At which share of Pb replaced by Si does the transverse speed of sound of Mg2Pb (antifluorite) reach 2.3 km/s, within 0.1 km/s? Calculations with PBEsol in VASP 6.6.1 answer this. We can compute the crystal only at 0, 25, 50, 75 and 100 %.

We start at 75 % and obtain 3.5 km/s. That is too high, and one run does not show which way to go, so we try 100 %. It gives 4.7 km/s.

A linear estimate places the target around 50 %. We take the nearest setting, 50 %, and obtain 2.8 km/s. The last step went the right way but not far enough, so we move on to 25 %. It gives 2.4 km/s. That is within the tolerance, so the search stops here.